## Searching crystals of space group Pmn2_1 for a given transverse speed of sound

Which of 13 crystals of space group Pmn2_1 has a transverse speed of sound of 2.495 km/s? A deviation of up to 0.060 km/s is accepted. The transverse speed of sound is computed with PBEsol in GPAW 26.7.0, for one crystal after another.

For each candidate, the volume per atom is already known from earlier calculations. The table shows these values.

```
candidate  volume per atom (Å³)
OsTeSe                   20.357
Pb2SeS                   26.987
GaInSeS                  22.568
RuTeSe                   20.135
In2TeS                   26.852
GaInSe2                  23.549
AlInS2                   21.524
Al2SbAs                  25.866
AlInSe2                  23.765
FePI                     17.665
CdPbSe2                  26.181
FeTeSe                   18.137
AlCuTe2                  27.010
```

Earlier results cover crystals of space group Pmn2_1. They show that a larger volume per atom mostly comes with a lower transverse speed of sound. The workflow uses this to pick candidates.

The first calculation is for FeTeSe. The transverse speed of sound is 3.338 km/s. This result is too high. The next candidate therefore has a larger volume per atom. It is GaInSeS, with a volume per atom of 22.568 Å³. Its result is 2.094 km/s. The last two results define a straight line in volume per atom. This line meets the target near 21.140 Å³. AlInS2 is nearest to that, at 21.524 Å³, and gives 2.388 km/s. Fitting a straight line to the last two results gives a volume per atom of about 21.144 Å³. Of the candidates left, OsTeSe is closest, with 20.357 Å³. It yields 2.860 km/s. The search ends without a match. The results so far and the search rule place the wanted volume per atom between 20.357 Å³ and 21.524 Å³. None of the untried candidates has a value in that range. The closest result was for AlInS2, with 2.388 km/s.